### Screening crystals that contain cobalt for a set value of formation energy

The goal is a crystal with a formation energy of −0.981 eV/atom, within 0.100 eV/atom, from among 13 crystals that contain cobalt. Each candidate is computed separately using PBE+U in VASP. The mean atomic mass of each candidate is already known and is listed below.

| candidate | structure | mean atomic mass (u) |
|---|---|---|
| CoNi3Ag4O8 | C2/m | 49.66 |
| EuCoGe2 | Immm | 89.04 |
| La4Co2NiO10 | I4/mmm | 52.48 |
| EuAl4Co | Pmma | 53.14 |
| Gd2Ga2Co15 | R-3m | 70.42 |
| Cs2CoC2O6 | Fdd2 | 40.43 |
| Co3RhO6 | Pc | 37.57 |
| EuCoGe | Pnma | 94.51 |
| NaInCoF6 | P321 | 34.53 |
| NaCoSi2O6 | C2/c | 23.41 |
| YNb2CoO8 | P2/c | 38.47 |
| Co2SeO4F2 | C2/c | 33.20 |
| Co6OF11 | Amm2 | 32.14 |

Among crystals that contain cobalt, a higher mean atomic mass has mostly gone with a higher formation energy in earlier results. The choice of candidates follows this.

NaCoSi2O6 is calculated first and gives a formation energy of −2.583 eV/atom. To raise the value, a candidate with a higher mean atomic mass is taken: EuAl4Co, at 53.14 u. The result is −0.417 eV/atom. The last two results, taken on a straight line, point to a mean atomic mass near 45.40 u. The next candidate is therefore CoNi3Ag4O8, at 49.66 u, which gives −0.732 eV/atom. A value above the target calls for a lower mean atomic mass. The choice is Cs2CoC2O6, whose mean atomic mass is 40.43 u, and its result is −1.936 eV/atom. The search ends without a match. From the results so far and the rule guiding the search, the wanted crystal should have a mean atomic mass between 40.43 u and 49.66 u. None of the untried candidates falls in that interval. The closest result was that of CoNi3Ag4O8, at −0.732 eV/atom.